Question: which of the 9 crystals of space group C2/m that contain oxygen has a band gap of 2.4 eV, within 0.1 eV? The band gap is calculated with PBE in the unnamed code, one candidate at a time. Candidates and their known mean atomic mass:

```json
[
  {"candidate": "TiO2", "mean atomic mass (u)": 26.6},
  {"candidate": "Cd2Hg3O5", "mean atomic mass (u)": 90.7},
  {"candidate": "HfSi3O2", "mean atomic mass (u)": 49.1},
  {"candidate": "Hf2NbO2", "mean atomic mass (u)": 96.4},
  {"candidate": "Al2O3", "mean atomic mass (u)": 20.4},
  {"candidate": "Nb2O5", "mean atomic mass (u)": 38.0},
  {"candidate": "La2O3", "mean atomic mass (u)": 65.2},
  {"candidate": "TaAl2O5", "mean atomic mass (u)": 39.4},
  {"candidate": "Sn3O4", "mean atomic mass (u)": 60.0}
]
```

Trend for crystals of space group C2/m that contain oxygen from earlier results: higher mean atomic mass, mostly smaller band gap. The candidates are chosen accordingly.

Starting with Al2O3, the band gap comes out as 4.5 eV. Since the last result is too high, the next candidate has a higher mean atomic mass: HfSi3O2, at 49.1 u, giving 0.0 eV. Estimate (straight line, last two results): mean atomic mass of 33.8 u. Remaining candidate closest to it: Nb2O5, 38.0 u. Result: 2.4 eV. This crystal is the one sought, and the search ends.